Calculations with SevenNet-0 in SevenNet are used to find, among 11 crystals that contain zinc, one with a bulk modulus of 149 GPa within 5 GPa. Each calculation treats a single candidate.

From earlier calculations, the volume per atom of the candidates is as follows.

```
candidate      structure  volume per atom (Å³)
ZnCo3C             Pm-3m                  10.5
Mg3Zn2CdSe3S3       P31m                  24.3
ZnCdO2               R3m                  14.6
ZnSiN2             P-6m2                  10.3
MnZnS2               R3m                  21.1
KMg2Zn2AsO3         Amm2                  18.1
CaZn6CdS8          P-42m                  22.2
ZnIn4SiN6             Cm                  14.2
MgZnSi2O6           I222                  14.4
ZnGeSnO4            Imma                  13.4
ZnO             wurtzite                  12.4
```

Earlier results for crystals that contain zinc show that those with a larger volume per atom mostly have a lower bulk modulus. This guides the choice of the next candidate. MnZnS2 is calculated first and gives 64 GPa. This is too low, so a crystal with a smaller volume per atom is taken next: ZnGeSnO4, with a volume per atom of 13.4 Å³. It gives 117 GPa. Being below the target, the result points to a crystal with a smaller volume per atom. For ZnCo3C, with 10.5 Å³, the calculation gives 206 GPa. A straight line through the last two results places the target at a volume per atom of about 12.4 Å³. Of the remaining candidates, ZnO comes nearest (12.4 Å³), and it gives 134 GPa. The search ends without a match. Judging by the results so far and by the rule that guided the search, the wanted crystal should have a volume per atom between 10.5 Å³ and 12.4 Å³, yet none of the untried candidates falls in that interval. The closest result was that of ZnO, at 134 GPa.